The target is an effective electron mass of 0.075 mₑ, with a tolerance of 0.001 mₑ. We compute candidates from 8 sheets that contain bismuth one after the other, using rVV10 in the unnamed code.

Earlier calculations give the minimum direct gap for every candidate, as the following table shows.

| candidate | form | minimum direct gap (eV) |
|---|---|---|
| Bi2Te3 | 2 layers | 0.6 |
| GeBiTe3 | single layer | 1.1 |
| BiSbTeSe2 | single layer | 1.1 |
| SnBiSbTe4 | single layer | 0.8 |
| GeBi2Te4 | 2 layers | 0.6 |
| Bi3SbTe5Se | single layer | 1.1 |
| Bi3SbTe6 | 2 layers | 0.5 |
| SiBiTe3 | 2 layers | 1.1 |

Earlier results for sheets that contain bismuth show that those with a larger minimum direct gap mostly have a larger effective electron mass. This guides the choice of the next candidate.

For BiSbTeSe2, the first candidate, we obtain an effective electron mass of 0.092 mₑ. The result lies above the target. We move to a smaller minimum direct gap and choose Bi2Te3 (0.6 eV), which yields 0.075 mₑ. With its value inside the tolerance around the target of 0.075 mₑ, this crystal completes the search after two runs.